At which share of Se replaced by S does the mean nearest-neighbour distance of WSe2 (single layer) come to 2.4562 Å, within 0.0030 Å? Runs with GFN1-xTB in tblite were made to find out. Only the settings 0, 33.3, 50, 83.3 and 100 % were available for the runs.

A first run at 100 % gave 2.4173 Å. After the first run at an extreme setting gave a value that was too low, the search was limited to settings on one side. The result for 83.3 % was 2.4280 Å. From the last two runs, a linear estimate pointed to about 39 %. At 33.3 %, the nearest setting available, the result was 2.4637 Å. The last two runs, joined by a straight line, met the target near 44 %. The next run used 50 %, as near as was available, and gave 2.4508 Å. The search stopped here with no setting inside the tolerance. The target, 2.4562 Å, lay between the results of the adjacent settings 33.3 % and 50 %, and neither was within the tolerance. Of the two, 50 % was closer, with 2.4508 Å. A straight line between the results met the target at about 43 %.